For MnGeN2 (P3m1), we vary the biaxial strain in the (0001) plane until the net spin moment per atom matches 0.53 μB to within 0.01 μB, calculated with PBEsol in GPAW. The structures used here were obtained from an earlier relaxation with PBE. Only the settings -2, -1, 0, +1 and +2 % are admissible for the calculations.

We start at 0 % and obtain 0.58 μB.

This is too high, and one run does not show which direction lowers it. A second run at -2 % gives 0.53 μB.

The result is close enough to the target of 0.53 μB, so no further runs are needed.